# Matching a wanted Fermi velocity within a set of crystals that contain nickel

Among 9 crystals that contain nickel, one was sought whose Fermi velocity came to 3.949 ×10⁵ m/s, to within 0.100 ×10⁵ m/s. The candidates were calculated one by one with PBEsol, using VASP. Relaxation of the crystal structures had been carried out earlier, with LDA. The table below lists the mean atomic mass of the candidates, which was known before the search began.

| candidate | structure | mean atomic mass (u) |
|---|---|---|
| Al2CoNi | P4/mmm | 42.9 |
| CoNiCuPt | Pmmm | 94.1 |
| MnCoNiPt | Pmmm | 91.9 |
| NiCu | P4/mmm | 61.1 |
| FeCoNiPt | Pmmm | 92.1 |
| FeNi | R-3m | 57.3 |
| NiSiAs | half-Heusler | 53.9 |
| Ga2NiRu | P4/mmm | 74.8 |
| NiPd | R-3m | 82.6 |

Earlier results for crystals that contain nickel had shown that those with a higher mean atomic mass mostly had a lower Fermi velocity, and this guided the choice. For NiCu, the first candidate, the Fermi velocity was 3.037 ×10⁵ m/s. Too low a value led to Al2CoNi, whose mean atomic mass of 42.9 u was lower. The calculation gave 3.922 ×10⁵ m/s. The crystal examined last was accordingly the one being looked for.